The pressure at which LiRh2As (Heusler) reaches a target density

Using PBEsol in GPAW, we determine the pressure at which LiRh2As (Heusler) attains a density of 9.63 g/cm³, to within 0.03 g/cm³. We compute this quantity only at 0, 3, 6 and 12 GPa.

We start at 0 GPa and obtain 9.40 g/cm³. Because pressure raises the density and the present value is too low, we choose 3 GPa as the next setting. It gives 9.55 g/cm³. From a linear estimate, the target lies at about 4.6 GPa. The nearest setting we can use is 6 GPa, and it yields 9.69 g/cm³. Between 3 GPa and 6 GPa, two adjacent settings, the result passes through the target of 9.63 g/cm³ without either run landing within the tolerance. The better of the two is 6 GPa, at 9.69 g/cm³. A linear estimate puts the crossing at roughly 4.7 GPa.